My question here is simple: what biaxial strain in the (001) plane brings the isotopically pure lattice thermal conductivity at 300 K of ZnS (zinc blende) to 42.87 W/(m K), give or take 0.90 W/(m K)? To find out, I ran PET-OMat-S calculations in UPET. The settings available to me were limited to -1.5, 0, +1.5 and +3 %.

I began with 0 %, which gives 37.80 W/(m K). The value is below the target. With only one point I cannot yet tell the direction, so my second run is at +3 %, giving 24.95 W/(m K). By a straight line through the last two points, the target should lie around −1.2 %. At −1.5 %, the nearest setting, the result is 43.31 W/(m K). Since this is within the tolerance, there was no need for another run.